For CaLiAlAg (F-43m), the pressure is varied until the volume per atom comes within 0.10 Å³ of 17.72 Å³. All runs use PBEsol in GPAW 26.7.0. Calculations can be run at 0, 2.5, 5, 7.5 and 10 GPa and at no other settings.

First run: 17.12 Å³ at 7.5 GPa. The value so far is too low. It is known that pressure lowers the volume per atom. The next setting is therefore 5 GPa. It gives 17.72 Å³. This is within the tolerance of the target. The search ends.